The task is to find the biaxial strain in the (001) plane that brings the Fermi velocity of Ti2CuAg (P4mm) to 3.715 ×10⁵ m/s, within 0.020 ×10⁵ m/s. Each run is a calculation with PBE in VASP. The choice of setting is limited. A run can be made at -0.75, 0, +0.75 and +1.5 % only.

The search starts at 0 %, which gives 3.785 ×10⁵ m/s. The value is too high, but one run gives no direction. A further run at +1.5 % is needed. It yields 3.579 ×10⁵ m/s. The last two runs define a straight line. It meets the target at roughly +0.51 %. The closest setting available is +0.75 %, with a result of 3.672 ×10⁵ m/s. No available setting meets the target. The results for 0 % and +0.75 % enclose 3.715 ×10⁵ m/s, yet both fall outside the tolerance. Of these, +0.75 % comes nearest, with 3.672 ×10⁵ m/s. Linear interpolation places the target at about +0.46 %.